### Screening crystals that contain hafnium for a target band gap

We are given 11 crystals that contain hafnium and need one with a band gap of 2.8 eV, to within 0.2 eV. Candidates are calculated one by one using SCAN in VASP. These values were computed on structures relaxed beforehand with LDA. The mean atomic mass of each candidate is already known and listed below.

```
candidate  structure  mean atomic mass (u)
CaHfO2F2         R3m                 48.09
HfNbV2Se8       P2/m                 83.75
HfSi            Cmmm                103.29
Hf2GeSnO8         Pm                 56.36
HfTa2N3          P-6                 97.07
Hf4Nb          P-3m1                161.37
HfGeSn2O8        P-1                 51.38
HfTa3Si4        Pmm2                104.21
Hf3SnO8         P3m1                 65.18
KLaHf2O6      P4/mmm                 63.10
HfGe2SnO8        P-1                 47.54
```

Here we rely on earlier results for crystals that contain hafnium, in which a higher mean atomic mass mostly goes together with a smaller band gap. The first candidate is HfTa2N3, whose band gap comes out as 0.0 eV. To bring the value up, the next candidate has a lower mean atomic mass: HfGeSn2O8 (51.38 u). It returns 2.7 eV. Since this crystal meets the target, the search is complete after two runs.